Which of 11 crystals of three elements reaches an effective hole mass of 1.82 mₑ, within 0.05 mₑ? r2SCAN calculations in GPAW 26.7.0 test one candidate at a time.

The band gap of every candidate is known from earlier calculations and listed below.

```
candidate         structure  band gap (eV)
B3AsP2               Cmc2_1          1.240
LuVS4              I4_1/amd          0.797
Al4As3P               P-43m          1.714
AgNbO3     cubic perovskite          1.794
Cs2PtC2               P-3m1          1.365
B4As3N                P-43m          0.300
ZnGeAs2               I-42d          0.624
Ta3NbO10               Pmm2          2.241
Ti2Si3C5               P3m1          1.456
ZnCd3Te4                 Pm          1.221
ZnHgS2                  R3m          0.825
```

Since a larger band gap has mostly meant a larger effective hole mass for crystals of three elements in earlier results, the next candidate is picked by its band gap.

1. Al4As3P comes first. Its effective hole mass is 0.29 mₑ.
2. To go up, the next choice is Ta3NbO10, whose band gap of 2.241 eV is larger. It gives 1.82 mₑ.

This is the crystal that was wanted, and the search ends.